Among 11 crystals of space group P2/m, I look for a formation energy of -2.3791 eV/atom within 0.1000 eV/atom. Each candidate is calculated in turn with PBE in VASP 6.6.1.

From earlier calculations, I have the following values of mean nearest-neighbour distance for the candidates.

```
candidate   mean nearest-neighbour distance (Å)
ZnCdPb6Se8                                2.872
Ta3VO8                                    1.992
NbSnTe2Se2                                2.701
Mn2CoNi                                   2.432
Mg8ZnCdO10                                2.131
ZnGaHgSb2                                 2.893
RhIr3O8                                   1.974
AlCo                                      2.459
ZnFe6Sn                                   2.480
ZnCu7                                     2.570
TiTaAg2                                   2.847
```

For crystals of space group P2/m, earlier results indicate that the formation energy is mostly higher where the mean nearest-neighbour distance is larger. This guides my choice. ZnGaHgSb2 is calculated first and gives 0.1390 eV/atom. With the result above the target, I move to Ta3VO8, whose mean nearest-neighbour distance of 1.992 Å is smaller. The calculation gives -2.6076 eV/atom. From a linear estimate based on the last two results, I expect the target near a mean nearest-neighbour distance of 2.067 Å. The nearest remaining candidate is Mg8ZnCdO10, at 2.131 Å, which yields -2.3864 eV/atom. This crystal matches the target of -2.3791 eV/atom within the tolerance, so it is the one I was looking for. The search took three runs.